# Selection by volume per atom among crystals of two elements

Which of 13 crystals of two elements has a volume per atom of 7.7 Å³, within 0.5 Å³? The volume per atom is calculated with MACE-MPA-0 in MACE 0.3.16, one candidate at a time.

The table gives the mean atomic mass, already known, for every candidate.

| candidate | mean atomic mass (u) |
|---|---|
| Si5Sn3 (Amm2) | 62.1 |
| LiAg2 (P-62m) | 74.2 |
| Fe4N (P-43m) | 47.5 |
| Ti2In (P6_3/mmc) | 70.2 |
| YPt5 (P6/mmm) | 177.4 |
| SrB6 (Pm-3m) | 21.8 |
| CrB4 (Immm) | 19.0 |
| NiB (NiAs type) | 34.8 |
| ZrAu4 (Pnma) | 175.8 |
| PtMo2 (R32) | 129.0 |
| PtGe (zinc blende) | 133.9 |
| ScAl3 (Cu3Au type) | 31.5 |
| SiC (NiAs type) | 20.0 |

For crystals of two elements, earlier results link a higher mean atomic mass mostly to a larger volume per atom. The search uses this to choose candidates.

The first candidate is Si5Sn3, with a volume per atom of 25.6 Å³. This is too high, so a crystal with a lower mean atomic mass comes next: CrB4, with 19.0 u. It gives 7.5 Å³. The result is within the tolerance, and this crystal is the one sought.